### KMgSb (P4/nmm): solving for the share of Sb replaced by P that yields a given Debye temperature

The question here is at which share of Sb replaced by P the Debye temperature of KMgSb (P4/nmm) reaches 244.76 K, within 7.00 K. We answer it with PBEsol calculations in VASP. Calculations are possible at 0, 25, 50, 75 and 100 %, and at no other settings.

At 50 %, the first calculation comes out at 264.34 K. We are above the target, but one run does not give us a slope. At 25 %, the next run gives 243.55 K. This is within the tolerance of the target, so the search stops here.